We have 14 crystals of space group C2/m and want one with a band gap of 3.122 eV, within 0.100 eV. The band gap is calculated for one candidate at a time, with PBE using ABINIT.

The following table lists the candidates together with their mean atomic mass, which is already known.

| candidate | mean atomic mass (u) |
|---|---|
| Si2Pb | 87.8 |
| CrW3Mo2N6 | 73.3 |
| Si2Ge | 42.9 |
| Li5NbO5 | 18.9 |
| HfSi3O8 | 32.6 |
| Hf2CN | 95.7 |
| Si2Sn | 58.3 |
| YTaO4 | 55.6 |
| Sc2GaN3 | 33.6 |
| Sc2AlN3 | 26.5 |
| GeSn3O8 | 46.4 |
| Mg2In2O5 | 39.8 |
| LuGaO3 | 58.5 |
| ZrNb7N8 | 53.4 |

Since earlier results for crystals of space group C2/m show that a higher mean atomic mass mostly goes with a smaller band gap, we can use the mean atomic mass to guide the choice. The first candidate is CrW3Mo2N6, with a band gap of 0.000 eV. As the value falls short of the target, a crystal with a lower mean atomic mass is chosen next. This is Sc2AlN3, at 26.5 u, and the result is 0.477 eV. That is too low, so the next candidate should have a lower mean atomic mass: Li5NbO5, at 18.9 u. It gives 3.110 eV. Since the result lies within the tolerance of the target, this is the crystal we were searching for.